This entry records a search among 14 crystals that contain zinc for one with a maximum zone-centre phonon frequency without LO shift of 808 cm⁻¹, within 7 cm⁻¹. Candidates are calculated one after another with r2SCAN, using GPAW.

The candidates and their mean nearest-neighbour distance, taken from earlier calculations, are shown below.

| candidate | structure | mean nearest-neighbour distance (Å) |
|---|---|---|
| ZnCdSe2 | P3m1 | 2.503 |
| ZnCdSe2 | P6_3mc | 2.502 |
| Mg3ZnTeSe2S | Amm2 | 2.530 |
| ZnHg3Te4 | P-4m2 | 2.774 |
| ZnCdTeSe | Pmm2 | 2.577 |
| ZnHg3TeSe2S | Amm2 | 2.585 |
| NaZn2 | P6/mmm | 2.783 |
| Zn2TeSe | R3m | 2.497 |
| ZnAg | CsCl type | 2.723 |
| Mg3ZnS4 | Pm-3m | 2.585 |
| ZnSnSb2 | I-42d | 2.685 |
| ZnHg3Te4 | P-43m | 2.730 |
| Zn5TeC2 | P-62m | 2.092 |
| Zn4Te2SeS | P-42m | 2.453 |

In earlier results for crystals that contain zinc, those with a larger mean nearest-neighbour distance have mostly had a lower maximum zone-centre phonon frequency without LO shift. This trend, which holds for crystals that contain zinc, is used to guide the choice. First, ZnAg is calculated: 157 cm⁻¹. Since this lies below the target, the next candidate is Zn5TeC2, with a smaller mean nearest-neighbour distance of 2.092 Å. It gives 811 cm⁻¹. This is the crystal that matches 808 cm⁻¹, so the search finishes here.